### Tuning the pressure of Tl (fcc) through the volume per atom

The aim of this part of the work was to locate the volume per atom for which the pressure of Tl (fcc) equals -4.4 GPa within a tolerance of 0.4 GPa. The calculations were carried out with LDA in VASP 6.6.1. Since runs are possible only at 23.868, 24.952, 26.037, 29.292, 30.001, 30.003, 30.377 and 34.461 Å³, the answer is restricted to these values.

An initial calculation at 29.292 Å³ yields -2.7 GPa.

It is known that a smaller volume means a higher pressure. As the current result was too high, this pointed to 30.003 Å³ as the next setting, and the run there gave -3.4 GPa.

From a linear estimate through the previous two runs, the target should lie at about 31.019 Å³. The closest setting that can be used is 30.377 Å³, and it gives -3.6 GPa.

Although the change went the right way, it was too small, and the next calculation was therefore made further on, at 34.461 Å³. It yields -5.5 GPa.

The search ended without a suitable setting. The results for the neighbouring settings 30.377 Å³ and 34.461 Å³ bracket the target of -4.4 GPa, but neither lies within the tolerance. The closer of the two is 30.377 Å³, at -3.6 GPa, and linear interpolation between them places the target at about 32.097 Å³.